Adjusting the biaxial strain in the (010) plane to obtain a chosen volume per atom for SiGe8SnC2 (Cm)

The question addressed by these PBEsol calculations in GPAW is at which biaxial strain in the (010) plane the volume per atom of SiGe8SnC2 (Cm) equals 19.747 Å³, within a tolerance of 0.040 Å³. Runs can be performed at -1.6, -0.8, 0, +0.8 and +1.6 %, and at no settings in between.

At 0 %, the first calculation gives a value of 19.537 Å³. At this point the result is too low. It is known that stretching a crystal usually gives it more volume. This points the search toward +1.6 %, where the value is 19.986 Å³. A linear estimate from the last two results places the target near +0.75 %, so the next run is at +0.8 %, the closest available setting. It yields 19.760 Å³. The value of 19.760 Å³ at +0.8 % satisfies the target of 19.747 Å³, and the search is complete after three runs.

The following table gathers every run from the preceding description, in chronological order.

```
strain (%),volume per atom (Å³)
0,19.537
1.6,19.986
0.8,19.760
```